For NiPd (C2/m), we search for the share of Ni replaced by Ag that gives a lattice parameter c of 4.557 Å within 0.006 Å, using EAM in LAMMPS. The data set contains runs at 0, 5.56, 8.33 and 12.5 % only.

The first run, at 12.5 %, gives 4.605 Å. A value that is too high at the outermost setting leaves only one direction open. The search therefore tries 5.56 % next and obtains 4.568 Å. We keep the direction and extend the step to 0 %, which returns 4.540 Å. Between 0 % and 5.56 % the result passes the target of 4.557 Å, but both values stay outside the tolerance and no further setting is available. The best result is 4.568 Å, at 5.56 %. A straight line through the two results reaches the target at about 3.4 %.